One of 13 crystals that contain nitrogen with a density of 4.779 g/cm³, within a tolerance of 0.100 g/cm³, is sought. The candidates are calculated in turn with PBE+D3(BJ), using CP2K. The candidates are listed below together with their mean atomic mass, which is already known.

\begin{tabular}{lr}
\hline
candidate & mean atomic mass (u) \\
\hline
MgZn3Si4N8 (P1) & 28 \\
GaIn3N4 (P-43m) & 59 \\
Al3As2N (I-4m2) & 41 \\
AlB5As3N3 (C2) & 29 \\
Al4PN3 (P-43m) & 23 \\
ZnSiN2 (R3m) & 30 \\
AlGa2N3 (P3m1) & 35 \\
BaSnNCl (R3m) & 76 \\
ZnAgN (P6\_3/mmc) & 62 \\
GaInN2 (P-4m2) & 53 \\
GaInAsN (Pmm2) & 68 \\
B2PN (P-4m2) & 17 \\
InBPN (R3m) & 43 \\
\hline
\end{tabular}

Earlier results for crystals that contain nitrogen show that those with a higher mean atomic mass mostly have a higher density. This is used to guide the choice of candidates.

The first candidate is AlGa2N3, for which a density of 5.126 g/cm³ is obtained. To lower the result, a crystal with a lower mean atomic mass is required, and ZnSiN2, with 30 u, is selected. It gives 4.769 g/cm³. The target of 4.779 g/cm³ is met within the tolerance, and the search among the crystals ends here.